Matching a wanted ionisation energy within sheets that contain tellurium

Which of 10 sheets that contain tellurium has an ionisation energy of 5.533 eV, within 0.030 eV? The ionisation energy is calculated with LDA in VASP 6.6.1, one candidate at a time. For each candidate, the band gap is known from earlier work. The table collects these results.

```
candidate          form  band gap (eV)
In3TeSeS   single layer           1.53
Sn2TeSe    single layer           0.36
Bi2Te2S        2 layers           0.46
Ga3TeSeS   single layer           1.72
Mo2TeS3    single layer           1.47
Bi3SbTe6   single layer           0.82
BiSb3Te6   single layer           0.71
PbBi2Te4   single layer           0.94
Al3TeSeS   single layer           1.67
Zr3TeSeS4  single layer           0.45
```

In earlier results for sheets that contain tellurium, the band gap and the ionisation energy mostly rise together. A larger band gap thus points to a higher ionisation energy. This guides the choice. The first candidate is Sn2TeSe. Its ionisation energy comes out at 4.091 eV. Too low. The next candidate should have a larger band gap. Ga3TeSeS, at 1.72 eV, gives 5.684 eV. The last two results suggest, on a straight line, a band gap of about 1.59 eV. So In3TeSeS comes next, with 1.53 eV. It gives 5.942 eV. The calculation for In3TeSeS moved away from the target. So the rule based on the band gap does not always hold. The search proceeds. Since the result is too high, PbBi2Te4 comes next. Its band gap of 0.94 eV is smaller. The calculation gives 5.528 eV. This meets the target of 5.533 eV, so the search ends here.